Selection of crystals that contain selenium by band gap

The aim is to identify, among 12 crystals that contain selenium, a crystal whose band gap is 2.0 eV within 0.1 eV. Calculations with HSE06 in VASP are performed on one candidate at a time. The crystal structures used in these calculations had previously been relaxed with r2SCAN.

The candidates and their known values of the mean atomic mass are presented in the following table.

| candidate | mean atomic mass (u) |
|---|---|
| Al2Se2S (Imm2) | 49 |
| Mg6Se5S (P-62m) | 48 |
| LaCuSeO (P4/nmm) | 74 |
| MgIn2Se4 (I-42m) | 81 |
| Cu3SbSe4 (Pmm2) | 79 |
| SrBi2Se6 (P-31m) | 109 |
| CaCu2GeSe4 (I-42m) | 69 |
| Sr2SeS (P4/mmm) | 72 |
| HgCdSe2 (Cm) | 118 |
| NbCu3Se2S2 (Cmm2) | 63 |
| MgSe (rock salt) | 52 |
| Zn2BeSe2S (Imm2) | 55 |

Prior results for crystals that contain selenium suggest that the band gap is mostly smaller where the mean atomic mass is higher, and the search makes use of this relation. Starting with SrBi2Se6, the calculated band gap amounts to 0.0 eV. This result is too low, so a crystal with a lower mean atomic mass is taken next: LaCuSeO, whose mean atomic mass is 74 u. It gives 2.8 eV. Joining the last two results by a straight line indicates a mean atomic mass of roughly 84 u for the target. The nearest remaining candidate is MgIn2Se4 (81 u), which gives 2.0 eV. The value lies within the tolerance of the target, and the crystal sought has been identified after three runs.